Tuning the film height of ZrTiTe2Se2 (single layer) by biaxial strain in its plane

The task is to locate the biaxial strain in its plane at which ZrTiTe2Se2 (single layer) reaches a film height of 3.267 Å, with a tolerance of 0.006 Å. Calculations were done with PET-MAD-S 1.6 in UPET. Only the following settings can be checked: 0, +0.75, +1.5 and +3 %.

Run 1 was made at +3 % and gave 3.209 Å.
Run one was made at the end of the range and returned too low a value. That leaves settings on one side only. +1.5 % comes next and gives 3.268 Å.
The result meets the target (3.267 Å) within tolerance. Search complete.
For reference, interpolation gives about +1.525 % as the setting for exactly 3.267 Å.